Which of 13 crystals that contain cadmium has an effective electron mass of 0.69 mₑ (tolerance 0.03 mₑ)? Candidates are evaluated sequentially with PBEsol in VASP.

The minimum direct gap of the candidates, known from previous calculations, is listed below.

| candidate | minimum direct gap (eV) |
|---|---|
| MgZn4Cd3O8 (P3m1) | 0.32 |
| Zn3CdTe4 (P-43m) | 1.01 |
| Cd3Te3O10 (P2_1) | 2.18 |
| BeCd4Te5 (R3m) | 0.88 |
| Mg2ZnCd2Te5 (R3m) | 1.03 |
| ZnCd3Te2Se2 (Pm) | 0.35 |
| K4CdP2 (R-3m) | 0.96 |
| CdSiAs2 (I-42d) | 0.58 |
| Mg3Zn2CdSe6 (P3m1) | 1.22 |
| Li4MgCdO4 (C2/m) | 1.72 |
| CdGePbSe4 (I-4) | 1.74 |
| CdAg2SiS4 (I-42m) | 1.03 |
| ZnBe2Cd2Te5 (R3m) | 1.22 |

Previous results for crystals that contain cadmium establish a tendency for the effective electron mass to be larger where the minimum direct gap is larger. The search makes use of this.

1. Starting with MgZn4Cd3O8, the effective electron mass is 0.09 mₑ.
2. The last value lies below the target. Moving to a larger minimum direct gap, Mg3Zn2CdSe6 (1.22 eV) is calculated, and 0.12 mₑ is obtained.
3. The value falls short of the target. CdGePbSe4, whose minimum direct gap is larger at 1.74 eV, is calculated next. It gives 0.69 mₑ.

As this result lies within tolerance of the target value, this crystal is the one sought.